The biaxial strain in the (001) plane at which the volume per atom of ZrVSe4 (Pc) reaches 21.08 Å³, within 0.03 Å³, was sought by calculations at the PBEsol level with VASP 6.6.1. For this search, computations are limited to the settings -0.8, 0, +0.8 and +1.6 %.

The first run, at 0 %, gave 21.25 Å³. A value that is too high has been obtained up to this point. Since stretching a crystal usually gives it more volume, the setting -0.8 % is selected next, and the result is 21.06 Å³. The tolerance is met, and the search is concluded with two runs in total.